## Identification of a crystal with a specified density among crystals of space group R-3m

A crystal with a density of 1.9 g/cm³, within a tolerance of 0.2 g/cm³, is sought among 12 crystals of space group R-3m. Calculations are performed one crystal at a time, with MACE-MPA-0+D3(BJ) in MACE. The candidates and their previously known mean atomic masses are as follows.

| candidate | mean atomic mass (u) |
|---|---|
| KLaTe2 | 108.3 |
| Ca3P2O8 | 23.9 |
| Ba2CaB2O6 | 39.3 |
| Y2GeI2 | 100.8 |
| NaN3 | 16.3 |
| NaYSe2 | 67.5 |
| MnBi2Te4 | 140.5 |
| Sc3GaN4 | 32.6 |
| Sc4InN5 | 36.5 |
| NaTlS2 | 72.9 |
| ZrHfO4 | 55.6 |
| Y2Te2S | 93.0 |

In earlier results for crystals of space group R-3m, the mean atomic mass and the density mostly rise together: a higher mean atomic mass goes with a higher density. This trend is used in selecting the next candidate. Y2Te2S was calculated first and yielded 5.3 g/cm³. To bring the value down, the search moved to a lower mean atomic mass: NaN3, with 16.3 u, gave 1.8 g/cm³. The value falls within the tolerance, so the search was stopped at this crystal.